**Which of the crystals that contain niobium has the wanted Drude plasma energy**

We look among 8 crystals that contain niobium for one whose Drude plasma energy is 2.22 eV, to within 0.20 eV. Each candidate is calculated separately with PBEsol in VASP.

Earlier calculations give the volume per atom for each candidate, as follows.

| candidate | structure | volume per atom (Å³) |
|---|---|---|
| NbWSi4 | P4/mmm | 13.88 |
| NbWCN | P3m1 | 10.53 |
| NbMo3 | R-3m | 15.80 |
| Nb3Ag | Cmmm | 17.19 |
| Hf2NbC2N | P3m1 | 11.57 |
| NbW2 | CdI2 type | 16.18 |
| NbNi3 | I4/mmm | 11.90 |
| TaNb2CN2 | C2 | 10.83 |

Earlier results on crystals that contain niobium link the two properties. Where the volume per atom is larger, the Drude plasma energy is mostly higher as well, and this guides which candidate to try.

1. The first crystal calculated is NbMo3. Result: 7.58 eV.
2. Above target. Next is NbWCN, with a smaller volume per atom of 10.53 Å³. Result: 2.09 eV.

That fits, so the search stops with this crystal after two runs.